The question is which share of Sn replaced by Ge brings the lattice parameter c of Si3Sn (P3m1) to 6.40 Å, within 0.01 Å. Calculations with r2SCAN in the unnamed code answer it. The available settings are 0, 33.3, 66.7 and 100 %. No others can be run.

First setting: 0 %. Result: 6.69 Å. The first setting lay at the edge of the range. The resulting value was too high. The search could only continue in one direction. It continued with 66.7 %. The value there is 6.48 Å. The linear estimate from the last two runs is about 92 %. The closest setting on offer is 100 %. The result is 6.40 Å. This is close enough to 6.40 Å. The search is complete.